### Pressure and the mean nearest-neighbour distance of LiZnN (half-Heusler)

LDA calculations in VASP locate the pressure that gives LiZnN (half-Heusler) a mean nearest-neighbour distance of 2.019 Å, within 0.003 Å. We can run calculations only at 0, 5, 10 and 15 GPa.

Starting at 0 GPa, the result is 2.079 Å.

The current result is too high, and pressure usually brings the atoms closer together. The search therefore tries 10 GPa next and obtains 2.036 Å.

A linear estimate from the last two results points to roughly 14.0 GPa, so the next run goes to 15 GPa, the closest available setting, and returns 2.019 Å.

That meets the target of 2.019 Å within the tolerance, and the search stops.